This section searches 11 crystals that contain magnesium for a minimum direct gap of 1.766 eV, with a tolerance of 0.200 eV. The calculations use rev-vdW-DF2 in CP2K and proceed candidate by candidate. The table below lists the mean nearest-neighbour distance of each candidate, as known from earlier calculations.

```
candidate  structure  mean nearest-neighbour distance (Å)
Mg2SbN3       Cmc2_1                                2.044
CaMg2Sb2       P-3m1                                2.960
CaMgC2O6         R-3                                1.492
Mg3CdSe4       P-43m                                2.617
Mg3PbSe4       P-43m                                2.677
SrMg2Sb2       P-3m1                                2.996
MgF2        fluorite                                2.151
Mg2SnO4         Imma                                2.053
Mg2CdS3        I-4m2                                2.491
BaMg2Sb2       P-3m1                                3.052
MgH2          rutile                                1.944
```

Among crystals that contain magnesium, a larger mean nearest-neighbour distance has in earlier results mostly gone together with a smaller minimum direct gap. The search draws on this tendency. Starting with SrMg2Sb2, we obtain 1.204 eV. Too low a result points to a crystal with a smaller mean nearest-neighbour distance. The choice is CaMg2Sb2, with 2.960 Å. It yields 1.256 eV. The next candidate, Mg3CdSe4, has a smaller mean nearest-neighbour distance of 2.617 Å, since the last result was too low. It gives 1.701 eV. This lies within the tolerance. This crystal is the one that was sought.